The goal is a density of 4.1 g/cm³, within 0.1 g/cm³, among 12 crystals of space group Cm that contain oxygen. We calculate candidates one by one with SevenNet-0 in SevenNet 0.13.0. We start from the mean atomic mass, already known for all candidates:

```
candidate     mean atomic mass (u)
YAlGa2O6                        35
In2SiGeO7                       40
Ga2SiGeO7                       32
MgZn3CdO5                       41
ScAlGaInO6                      35
AlIn3O6                         47
Al2SiGeO7                       24
V3MoO8                          31
Al3GaO6                         25
ZnGa2Cd2GeO8                    45
Zr2HfSiO8                       43
Ti4SN4O                         30
```

The choice of candidates follows earlier results for crystals of space group Cm that contain oxygen, in which those with a higher mean atomic mass mostly show a higher density.

For Ti4SN4O, the first candidate, we get 2.9 g/cm³. Since the value is too low, we try MgZn3CdO5, which has a higher mean atomic mass (41 u). It gives 5.2 g/cm³. This is too high, so we move to a crystal with a lower mean atomic mass: Ga2SiGeO7, with 32 u. It gives 4.6 g/cm³. We need a lower result, so we take V3MoO8, with a lower mean atomic mass of 31 u. The calculation gives 4.1 g/cm³. That makes this crystal the one we want, and we stop here.